Which of these 10 crystals that contain selenium has a band gap of 1.0 eV, within 0.1 eV? We calculate the band gap for one candidate at a time, using HSE06@PBE in GPAW. The crystal structures themselves come from an earlier relaxation with r2SCAN, a separate method.

The table below lists the mean atomic mass of each candidate, which we already know.

| candidate | structure | mean atomic mass (u) |
|---|---|---|
| LiInSe2 | Pna2_1 | 69.93 |
| ZrSnSe4 | I-4 | 87.64 |
| K5NaSe3 | P-62m | 50.60 |
| NaYSe2 | R-3m | 67.46 |
| Rb2B2SeS5 | P2_1 | 43.18 |
| Cd6Te4SeS | P3 | 107.99 |
| MgZn8CdSe10 | P3m1 | 72.47 |
| GaIn3Tl4Se8 | P-42m | 116.47 |
| Zn2SeS | P-4m2 | 60.45 |
| Sn4Se3S5 | R3m | 72.67 |

For crystals that contain selenium, a higher mean atomic mass mostly goes with a smaller band gap, as earlier results show. That helps us decide which candidate to try.

First we calculate Rb2B2SeS5 and get a band gap of 3.2 eV. Since the result is too high, the next candidate should have a higher mean atomic mass. We take Cd6Te4SeS (107.99 u) and get 1.1 eV. We have found our crystal, so the search is finished.